This section determines the biaxial strain in the (010) plane for which the Fermi velocity of TaMnB2 (Amm2) is 3.083 ×10⁵ m/s within 0.006 ×10⁵ m/s. All runs use PW91 in VASP. Before the calculations, the structures were relaxed using PBEsol. Runs are available at -0.75, 0, +0.75 and +1.5 % and at no intermediate or further settings.

The run at 0 % is the first and gives 3.040 ×10⁵ m/s. Too low a value was obtained. With only one run the direction is unknown, so a second one is done at +0.75 %. It gives 3.001 ×10⁵ m/s.

The straight line through the two most recent results crosses the target at about -0.83 %. At -0.75 %, the nearest setting available, the result is 3.085 ×10⁵ m/s. This meets the target within the tolerance. The search stops here, with three runs made in total.

The table below records each of the runs described above in the sequence in which they were carried out.

| strain (%) | mean Fermi velocity (×10⁵ m/s) |
|---|---|
| 0 | 3.040 |
| 0.75 | 3.001 |
| -0.75 | 3.085 |